# Crystals with the cubic Laves structure screened for a prescribed bulk modulus

From a set of 8 crystals with the cubic Laves structure, a crystal with a bulk modulus of 27 GPa, allowing a deviation of 5 GPa, is to be found. Each candidate is calculated individually in SIESTA 5.4.2 at the PBE level. The following table lists the mean nearest-neighbour distance of every candidate, as known from earlier calculations.

```
candidate	mean nearest-neighbour distance (Å)
YPt2	2.875
CsP2	3.140
LiAg2	2.930
NaPt2	2.833
LaPt2	2.935
MgPt2	2.805
CsBi2	3.691
NbZn2	2.654
```

The choice of candidates is guided by earlier results for crystals with the cubic Laves structure, in which a larger mean nearest-neighbour distance mostly goes with a lower bulk modulus. For MgPt2, the first candidate, the calculated bulk modulus is 162 GPa. The last result exceeds the target. A candidate with a larger mean nearest-neighbour distance is therefore calculated: CsBi2 (3.691 Å), which yields 30 GPa. This is within the tolerance around the target of 27 GPa, so this crystal is the one sought. The search is ended after two runs.